Using the unnamed code with r2SCAN+rVV10, we search for the biaxial strain in the (0001) plane that brings the in-plane stress of NiSe2 (CdI2 type) to 2.34 GPa within 0.50 GPa. Calculations are available only at -2.4, -1.2, +1.2 and +2.4 %.

We start at -1.2 % and obtain -2.40 GPa.

The value obtained so far is too low. It is known that more stretching needs more tensile stress, so the search moves to +1.2 % and obtains 2.28 GPa. This value falls inside the tolerance, which concludes the search.